Calculations with PBE in SIESTA 5.4.2 are used to locate the strain along [0001] under uniaxial stress at which the volume per atom of ZnSiN2 (P3m1) equals 10.826 Å³ to within 0.006 Å³. Runs are available only at -1, -0.5, 0, +0.5 and +1 %.

We begin at 0 % and obtain 10.793 Å³.
The last result is too low. Given that stretching a crystal usually gives it more volume, the search continues with +1 %. The result there is 10.857 Å³.
From the last two runs, a straight line places the target at roughly +0.52 %, so the nearest available setting, +0.5 %, is run next and gives 10.823 Å³.
The result matches the target of 10.826 Å³ within the tolerance, so the search stops after three runs.